Tuning the linear thermal expansion coefficient at 300 K of Ag (fcc) by share of Ag replaced by Pd

This brief looks for the share of Ag replaced by Pd at which Ag (fcc) has a linear thermal expansion coefficient at 300 K of 12.9 ×10⁻⁶/K, to within 0.3 ×10⁻⁶/K. The calculations use PBEsol and are run with VASP. For reference, the available settings are 0, 25, 50, 75 and 100 %, and no others.

A first run is made at 25 %. The result is 14.4 ×10⁻⁶/K. With the value too high and only one point so far, we add a run at 75 %, which gives 11.3 ×10⁻⁶/K.

A linear estimate based on the two most recent runs points to about 49 %. Running at the nearest setting, 50 %, gives 12.7 ×10⁻⁶/K. This lies within the tolerance, so the search ends after three runs.